This section reports on a search for the biaxial strain in the (0001) plane at which Cd2SeS (P3m1) attains a mean nearest-neighbour distance of 2.5930 Å, with a tolerance of 0.0007 Å. All runs use PBE+D4 in CP2K. Only the settings -1, -0.5, 0, +0.5 and +1 % are open to calculation in the present work.

The initial run was made at -1 % and produced 2.5790 Å. Because stretching a crystal usually moves its atoms apart, a value that is too low indicates which side of the range to pursue. The run at -0.5 % was chosen on that basis and yields 2.5825 Å. A straight line through the last two runs reaches the target at about +1.00 %. The nearest available setting is +1 %, which gave 2.5931 Å. The tolerance is met, and the search is accordingly closed.